Among 9 crystals of space group P3m1, the aim is one with an elastic constant C12 of 6999 GPa, give or take 5 GPa. The elastic constant C12 is calculated with MACE-MPA-0 in MACE for one candidate after another.

Each candidate's volume per atom has been calculated before, and the values are listed below.

```
candidate  volume per atom (Å³)
ZrTiMoN3                   10.8
AlCoCu                     12.2
Ge3Sn7Pb2                  33.6
GaAl3As4                   23.6
ZrTaC                      15.1
NbMoSi                     16.1
Co2NiRh                    12.0
AlInBN3                    10.7
MgZn2HgS4                  22.6
```

Guided by earlier results for crystals of space group P3m1, the search relies on the finding that those with a larger volume per atom mostly show a lower elastic constant C12.

The first candidate is Co2NiRh, and its elastic constant C12 comes out as 161 GPa.

Since the value is below the target, AlInBN3 follows, its volume per atom of 10.7 Å³ being smaller. It returns 6998 GPa.

This is the crystal the search was looking for, found after two runs.